**Finding a crystal with a given mean nearest-neighbour distance among crystals that contain titanium**

Calculations with PBEsol, run in CP2K, are used here to find which of 9 crystals that contain titanium has a mean nearest-neighbour distance of 2.71 Å, within a tolerance of 0.02 Å, testing one candidate at a time. The mean atomic mass of every candidate is already known and is listed in the table below.

| candidate | mean atomic mass (u) |
|---|---|
| TiNiPt2Si4 (Pm) | 76 |
| HfTiO4 (R-3m) | 48 |
| SrTiO3 (P4mm) | 37 |
| TiSiGe2N4O2 (P1) | 31 |
| Hf3TiO8 (I-42m) | 59 |
| Ti3Mo3SiGe2 (P-62m) | 67 |
| TiPd (CsCl type) | 77 |
| ZrHfTiRuN4 (P2/m) | 59 |
| TiNi3 (Cu3Au type) | 56 |

For crystals that contain titanium, earlier results suggest a useful rule: where the mean atomic mass is higher, the mean nearest-neighbour distance is mostly larger too. This helps decide which candidate to try.

1. First in line is Ti3Mo3SiGe2, with a result of 2.56 Å.
2. The last result lies below the target, which calls for a higher mean atomic mass. The candidate TiNiPt2Si4, at 76 u, yields 2.40 Å.
3. Contrary to what the mean atomic mass suggested, TiNiPt2Si4 takes the result further from the target. The rule of thumb has its limits, and we carry on. To bring the value up toward the target, we take TiPd, with a higher mean atomic mass of 77 u. Its result is 2.72 Å.

With this, the target of 2.71 Å is met within the tolerance, and the search among the crystals is over.